For ZnTe (wurtzite), we look for the thickness of a film with (10-10) faces that gives a minimum direct gap of 2.173 eV within 0.030 eV. The minimum direct gap is calculated with RPBE+D3, using VASP. The structures used here are not relaxed with the same method. They were relaxed earlier with PBE. The available settings are 3.8, 7.5, 11.3 and 15.1 Å. Values between them cannot be run.

Run 1 is at 15.1 Å and gives 1.581 eV. The result of the first run, made at the edge of the range of settings, was below the target. This leaves settings on one side only. Of these, 7.5 Å is run next, with the result 1.831 eV. The target is not yet reached, but the direction is correct. The next setting is 3.8 Å, which gives 2.178 eV. This lies within the tolerance around the target, and the search is complete after three runs.